The density of CdS (wurtzite) depends on the share of Cd replaced by Zn. We look for the setting that gives 4.31 g/cm³, within 0.03 g/cm³. Each run uses Stillinger-Weber in LAMMPS 22 Jul 2025. Our data set gives results at 0, 33.3, 66.7, 83.3 and 100 % only.

At 83.3 % the calculation gives 4.25 g/cm³. The result lies too low. A single run cannot show the trend. We test 33.3 % and get 4.64 g/cm³. The target lies between the results at 33.3 % and 83.3 %. So we try 66.7 %, between the two. It gives 4.40 g/cm³. The search ends without a match. Results for 66.7 % and 83.3 % bracket the target of 4.31 g/cm³, but both miss the tolerance. We report 83.3 % as the closest, at 4.25 g/cm³. Linear interpolation puts the target near 77 %.